The aim is to find the biaxial strain in the (001) plane that brings the volume per atom of Li3Zn3Cr2 (P4mm) to 15.917 Å³, within 0.005 Å³. This is done by a sequence of calculations with PBE in VASP. The settings open to calculation are restricted to 0, +0.5, +1 and +1.5 %.

At 0 %, the first run yields 15.809 Å³. Because the current result is too low and stretching a crystal usually gives it more volume, the search proceeds to +0.5 %. The value found there is 15.852 Å³.

The target has been approached but not reached, and the next run is accordingly made further on, at +1 %. The result is 15.890 Å³. A linear estimate from the last two runs places the target at about +1.36 %. The run is therefore made at +1.5 %, the nearest available setting, and yields 15.914 Å³. This value lies within the tolerance of the target, so the search is concluded after four runs.